The task is to find the biaxial strain in the (001) plane at which HfO2 (P4_2/nmc) has a band gap of 6.801 eV, within 0.040 eV, using PBE0@PBE in GPAW. Before these calculations, the structures had been relaxed with PBEsol. Calculations are available only at the following settings: 0, +1, +2 and +3 %.

The first run, at +1 %, gives 7.136 eV.

This is too high, and one run does not show which way to go. A second run at 0 % gives 7.204 eV.

The last step led away from the target. At +2 %, on the other side, the value is 6.918 eV.

A linear estimate from the last two runs points to about +2.8 %. The closest setting available is +3 %, which gives 6.700 eV.

The target of 6.801 eV falls between the results for +2 % and +3 %, which are neighbours among the available settings. Neither result is within the tolerance, so the search ends without a match. The nearest value, 6.700 eV, comes from +3 %, and linear interpolation places the target at about +2.5 %.